At which share of Ga replaced by In does the volume per atom of Al4Ga3As6P (Cm) come to 23.50 Å³, within 0.10 Å³? Runs with PBE in SIESTA were made to find out. Runs were possible only at the following settings: 0, 33.3, 66.7 and 100 %.

A first run at 33.3 % gave 24.24 Å³. The result exceeded the target, but a single run gave no direction. A second run at 66.7 % gave 24.97 Å³. Since the last step went the wrong way, 0 %, on the opposite side, was tried next. It gave 23.50 Å³. The value lay within the tolerance, which ended the search.

Each run described above appears below, in the order in which it was made.

```
share replaced (%)	volume per atom (Å³)
33.3	24.24
66.7	24.97
0	23.50
```